Screening crystals that contain niobium for a target bulk modulus

The task is to find which of 11 crystals that contain niobium has a bulk modulus of 207.82 GPa, within 4.00 GPa. The bulk modulus is calculated for one candidate at a time with PET-OMAD-S in UPET 0.3.1.

Values of the formation energy, known from earlier calculations, are available for every candidate:

```
candidate   structure  formation energy (eV/atom)
TiNb2CN2         P3m1                      −1.216
NbPd3          I4/mmm                      −0.466
Nb3Zn4W3         Amm2                       0.175
Ta2Nb4AsP5       Imm2                      −1.014
ZrTiNbN3         Imm2                      −1.687
NbGa3          I4/mmm                      −0.359
HfNb3C4         Pm-3m                      −0.741
Nb6C5N          P-31m                      −0.712
Nb3V2CN4         Immm                      −1.056
NbW2Si4Ge2       C2/m                      −0.362
Ta2NbW3          Cmmm                      −0.039
```

The choice of candidate follows a trend from earlier results for crystals that contain niobium: where the formation energy is higher, the bulk modulus is mostly lower.

1. The first run, for Nb6C5N, yields a bulk modulus of 286.92 GPa.
2. Too high. The next candidate, Nb3Zn4W3, has a higher formation energy of 0.175 eV/atom and gives 205.31 GPa.

This crystal is the one that was looked for, and the search ends after two runs.